Here we search 11 crystals that contain gold for a product of resistivity and mean free path of 9.21 ×10⁻¹⁶ Ω m², to within 0.20 ×10⁻¹⁶ Ω m². Each candidate is calculated in turn with PBEsol, using the unnamed plane-wave code.

From previous calculations, the volume per atom of every candidate is known. The table lists them.

| candidate | structure | volume per atom (Å³) |
|---|---|---|
| In4NiAu | P4/mmm | 21.112 |
| CoAuSn4 | P4/mmm | 21.816 |
| NaAu | Fd-3m | 19.346 |
| CuAu3 | Cmmm | 15.805 |
| InAu3 | Pmm2 | 18.128 |
| InAuPd2 | P3m1 | 16.835 |
| InNiAu2 | I-4m2 | 16.082 |
| Ag3Au | Pmm2 | 16.743 |
| Ag3Au | I4/mmm | 16.709 |
| In2AuPd2 | P3m1 | 18.887 |
| AuPt2 | I4/mmm | 15.660 |

The choice is guided by a trend seen earlier for crystals that contain gold: those with a larger volume per atom tend to have a larger product of resistivity and mean free path. The search opens with In2AuPd2, and the result is 11.00 ×10⁻¹⁶ Ω m². The result is above the target. Moving to a smaller volume per atom, we try InAuPd2 (16.835 Å³), which gives 10.80 ×10⁻¹⁶ Ω m². Too high, so the next pick has a smaller volume per atom. That is AuPt2, at 15.660 Å³, and it comes out at 6.22 ×10⁻¹⁶ Ω m². A straight line through the last two results puts the target at a volume per atom of about 16.427 Å³. Of the crystals left, Ag3Au (I4/mmm) comes nearest, at 16.709 Å³, and gives 9.23 ×10⁻¹⁶ Ω m². That is a match, which ends the search after four runs.